The task is to find, among 15 crystals of three elements, a crystal with a bulk modulus of 90 GPa within 6 GPa. We use PET-MAD-S 1.6 in UPET and treat the candidates one by one.

Earlier calculations give the mean nearest-neighbour distance of each candidate, as the following table lists.

```
candidate         mean nearest-neighbour distance (Å)
YSc2P3 (P4/mmm)                                 2.683
Mg4SiGe (P4/nmm)                                2.747
InCuSe2 (P-4m2)                                 2.473
CuPdSn8 (C222)                                  2.777
RhIrMo6 (P-4m2)                                 2.548
TaCu3S4 (I-42m)                                 2.293
W3Si5Ge (Cm)                                    2.592
Si2PbN4 (R3m)                                   1.866
Hf4SeS7 (R3m)                                   2.559
Ca2AuP (Heusler)                                3.082
SrMgS2 (R-3m)                                   2.755
PdPtSi2 (Cc)                                    2.432
GeSn5Pb4 (Imm2)                                 2.834
Ti4MoN5 (C2/m)                                  2.101
PtWGe2 (Heusler)                                2.693
```

The choice of the next candidate follows a trend seen in earlier results for crystals of three elements: a larger mean nearest-neighbour distance mostly comes with a lower bulk modulus.

The first candidate is Si2PbN4, and its bulk modulus comes out as 163 GPa. We are above the target and move to Ti4MoN5, whose mean nearest-neighbour distance of 2.101 Å is larger. This gives 275 GPa. The rule of thumb fails for Ti4MoN5, whose result lies further from the target. The mean nearest-neighbour distance therefore does not determine everything, and we carry on. Since the result exceeds the target, the next candidate has a larger mean nearest-neighbour distance. We take GeSn5Pb4 (2.834 Å) and find 39 GPa. A straight line through the last two results puts the target at a mean nearest-neighbour distance of about 2.676 Å. Among the remaining candidates, YSc2P3 comes nearest (2.683 Å), and it gives 91 GPa. Here the result agrees with the target of 90 GPa, which identifies this crystal as the one sought.